At which biaxial strain in the (001) plane does the volume per atom of Al2GaBAs4 (P-42m) reach 20.926 Å³, within 0.040 Å³? Calculations with PBEsol in GPAW answer this. Runs can only be done at -1.2, 0, +1.2 and +2.4 %. Nothing in between is available.

The search begins at −1.2 %, with a result of 20.114 Å³. So far the result is too low. It is known that stretching a crystal usually gives it more volume. This points to +1.2 % as the next setting, and it gives 20.664 Å³. The linear estimate from the last two runs puts the target near +2.3 %. We run at +2.4 %, the closest setting, and obtain 20.922 Å³. This lies within the tolerance, and the search ends.